# The lattice parameter a of ZnSe (zinc blende) as a function of share of Se replaced by O

Calculations with PET-OMAD-S, run in UPET, were set up to find the share of Se replaced by O at which the lattice parameter a of ZnSe (zinc blende) reached 5.652 Å, give or take 0.050 Å. Only a fixed set of settings was available for the simulations: 0, 25, 75 and 100 %.

Starting at 75 %, the calculation returned 4.814 Å.

The value was below the target, but one run gave no direction, so the next was made at 0 %, giving 5.636 Å. That settled it. The result lay within the tolerance, and two runs had been enough.